# In-plane stress of AlAs (zinc blende) versus biaxial strain in the (001) plane: search for a target value

The in-plane stress of AlAs (zinc blende) should reach -1.72 GPa, within 0.20 GPa. The biaxial strain in the (001) plane needed for this is found by PBE+D3(BJ) calculations in GPAW. The available settings are limited to -1.5, -0.75, +0.75 and +1.5 %.

A first run at -0.75 % gives -0.83 GPa. Because more stretching needs more tensile stress, a value that is too high points to the next setting, -1.5 %. It gives -1.71 GPa. With the target of -1.72 GPa met within tolerance, no further run is needed. The search took two runs.